The task is to find, among 13 crystals of space group C2/m, a crystal whose density is 4.9 g/cm³ within 0.2 g/cm³. Calculations with PBEsol in the unnamed plane-wave code treat one candidate after another. Each candidate's mean atomic mass is already available, as listed here.

| candidate | mean atomic mass (u) |
|---|---|
| Ti4CrMoN6 | 35.3 |
| Si3GeO8 | 23.7 |
| TiV2Cr2N5 | 32.4 |
| Al3InN4 | 31.5 |
| In5Ag2 | 112.8 |
| Sr2MgB2O6 | 28.8 |
| Sc7Cl10 | 39.4 |
| TiAl | 37.4 |
| Sn8Te4Se3S | 108.1 |
| ZrHf2Ti2N5 | 61.4 |
| SrW2O6 | 61.3 |
| AgAu5 | 182.1 |
| RuOs3P8 | 76.6 |

Earlier results for crystals of space group C2/m show that those with a higher mean atomic mass mostly have a higher density. This guides the choice among the candidates.

The first candidate is TiV2Cr2N5, with a density of 6.2 g/cm³.

This is too high, so a crystal with a lower mean atomic mass is next: Si3GeO8, with 23.7 u. It gives 4.8 g/cm³.

With a value this close to the target of 4.9 g/cm³, this crystal is the answer, found after two runs.